**Search over share of Pb replaced by P for a given formation energy in KPb2 (cubic Laves)**

At which share of Pb replaced by P does the formation energy of KPb2 (cubic Laves) reach −0.186 eV/atom, within 0.010 eV/atom? This is answered with PET-OMat-S calculations in UPET. Calculations can be carried out only at the following settings: 0, 50, 75 and 100 %.

At 50 %, the first run gives −0.016 eV/atom. To find the direction, a second run is made at 75 %, because the first value is too high. The result is 0.026 eV/atom. Since the last step went the wrong way, the next run is made at 0 % instead, giving −0.181 eV/atom. Here the result falls within the tolerance, which concludes the search.